## The strain along [0001] under uniaxial stress at which BN (P6_3/mmc) attains a prescribed minimum direct gap

For BN (P6_3/mmc), the strain along [0001] under uniaxial stress is to be found at which the minimum direct gap equals 3.40 eV within 0.01 eV. To this end, a series of calculations is performed in FLEUR MaX-R8.1 with LDA (VWN). Prior to these calculations, the crystal structures were relaxed with rev-vdW-DF2. Runs were possible at -2.4, -1.6, -0.8 and 0 % only, and the discussion below is confined to these settings.

The search begins at −1.6 %, where the result is 3.33 eV. Because the value is too low and one run does not show which way to move, a second setting, −0.8 %, is tried. The result there is 3.36 eV.

A straight line through the last two results reaches the target at about +0.27 %. The nearest available setting is 0 %, which gives 3.39 eV. With this result, the target of 3.40 eV is met within the tolerance, and the search concludes after three runs.